Among 8 crystals of space group R3, we search for one with a minimum direct gap of 2.0 eV within 0.1 eV, calculating each candidate separately with revPBE in Quantum ESPRESSO. These values were computed on structures relaxed beforehand with PBE.

The candidates, with their known mean atomic mass, are:

| candidate | mean atomic mass (u) |
|---|---|
| LaScBi2O6 | 69.8 |
| LaY2ScO6 | 45.8 |
| Ru4Si3Ge | 70.1 |
| Na2TiWO6 | 37.4 |
| MgCdSn2O6 | 47.0 |
| ScAl2GaO6 | 26.5 |
| Al2GaInO6 | 33.5 |
| LuAl2GaO6 | 39.5 |

Here we rely on earlier results for crystals of space group R3, in which a higher mean atomic mass mostly goes together with a smaller minimum direct gap.

Starting with Ru4Si3Ge, the calculation gives a minimum direct gap of 0.3 eV.

Too low, then. Next is MgCdSn2O6, whose mean atomic mass of 47.0 u is lower, and it yields 1.8 eV.

Drawing a straight line through the last two points suggests a mean atomic mass of roughly 43.9 u. We take LaY2ScO6, with 45.8 u, and obtain 4.5 eV.

In this exercise the search finds no crystal. The results so far, read with the guiding rule, narrow the mean atomic mass of the wanted crystal to the range from 45.8 u to 47.0 u. No untried candidate has a value in that range. The best result, 1.8 eV, belongs to MgCdSn2O6.